The aim is to find the strain along [1-100] under uniaxial stress that brings the volume per atom of Zn3In2S6 (P3m1) to 21.849 Å³ with a tolerance of 0.010 Å³. Calculations are carried out at the rev-vdW-DF2 level in VASP. No settings other than 0, +0.75, +1.5 and +2.25 % were included in the calculations.

An initial run at 0 % yields 21.727 Å³. The result to date is too low. It is established that stretching a crystal usually gives it more volume, so the search continues with +1.5 %, for which a value of 21.855 Å³ is obtained. Agreement with 21.849 Å³ is thus achieved within the tolerance, concluding the search after two runs.